Problem: at which biaxial strain in the (001) plane does the volume per atom of SiO2 (C2) reach 18.1 Å³, within 0.1 Å³? I answer this with MACE-MPA-0 calculations in MACE. I can only carry out calculations at -1.5, 0, +1.5 and +3 % and at no other setting.

Starting at 0 %, I get 17.5 Å³. +1.5 % is the next setting I try, because the value is too low and stretching a crystal usually gives it more volume. It yields 17.8 Å³.

A linear estimate from the last two runs puts the target at about +3.0 %. I use the nearest setting, +3 %, and obtain 18.1 Å³. The result lies within the tolerance, and I end the search.